At which strain along [001] under uniaxial stress does the transverse strain of TaNbO5 (Pmm2) reach −0.185 %, within 0.040 %? I answer this question with calculations using PBE in VASP. Calculations are available only at the following settings: -1, -0.5, +0.5 and +1 %.

At +1 %, the starting point, the result is −0.356 %.
The search has so far produced a value that is too low. As a crystal that is stretched in one direction usually shrinks across it, the setting to try next is +0.5 %. Its result is −0.180 %.
With −0.180 % at +0.5 %, the target is reached, after two runs in all.
An interpolation between the runs puts the setting for exactly −0.185 % at roughly +0.514 %.